# Finding the pressure at which ScAs (rock salt) reaches a given maximum zone-centre phonon frequency without LO shift

I looked for the pressure at which the maximum zone-centre phonon frequency without LO shift of ScAs (rock salt) comes to 272.00 cm⁻¹, within 3.00 cm⁻¹, using PBEsol in VASP 6.6.1. The available settings for runs are 0, 5, 10 and 15 GPa, and no others.

The first run, at 0 GPa, gives 248.28 cm⁻¹. With the first run at the limit of the range giving a value that was too low, every remaining setting lies on one side of it. Next in line was 10 GPa, which gave 293.76 cm⁻¹. From a straight line through the last two points, the target falls at about 5.2 GPa. At 5 GPa, the nearest setting, the result is 272.96 cm⁻¹. That is close enough to 272.00 cm⁻¹, so no further runs are needed.

All runs described above are listed below in the order they were made.

| pressure (GPa) | max. phonon at Γ, no LO shift (cm⁻¹) |
|---|---|
| 0 | 248.28 |
| 10 | 293.76 |
| 5 | 272.96 |